**Finding the pressure that gives AlB3As4 (Imm2) the wanted lattice parameter b**

The goal is a lattice parameter b of 24.4138 Å for AlB3As4 (Imm2), within 0.0300 Å. We vary the pressure and calculate each setting with r2SCAN+D3(BJ) in VASP 6.6.1. The workflow accepts only 0, 1.5, 3 and 4.5 GPa as settings, so the answer has to come from this list.

We start at 0 GPa and get 24.6535 Å. So far the result is too high. We know that pressure usually shortens the lattice parameters, so the next run uses 3 GPa and gives 24.3292 Å.

We take 1.5 GPa next, as the target lies between the values at 0 GPa and 3 GPa. This run gives 24.4842 Å. No setting reaches 24.4138 Å within the tolerance. The target lies between the results for 1.5 GPa and 3 GPa, but neither comes close enough. The closest is 1.5 GPa, with 24.4842 Å. A straight line between the two results reaches 24.4138 Å at about 2.2 GPa.